Tuning the maximum zone-centre phonon frequency without LO shift of ZrN (NiAs type) through the biaxial strain in the (10-10) plane

The aim is to find the biaxial strain in the (10-10) plane at which the maximum zone-centre phonon frequency without LO shift of ZrN (NiAs type) reaches 605.1 cm⁻¹, within 2.0 cm⁻¹. Calculations with PET-OMat-S in UPET 0.3.1 are used to answer this. Only the settings 0, +0.75, +1.5 and +2.25 % were available for the runs.

A first calculation at 0 % returns 617.6 cm⁻¹. The opening run sat at one end of the available settings, and the value it produced was too high. The remaining candidates all lie on one side, so +1.5 % comes next. Its result is 594.4 cm⁻¹.

A straight line through the last two runs reaches the target at about +0.81 %. The nearest available setting is +0.75 %, which gives 606.0 cm⁻¹. The value of 606.0 cm⁻¹ at +0.75 % satisfies the target of 605.1 cm⁻¹, and the search is complete after three runs.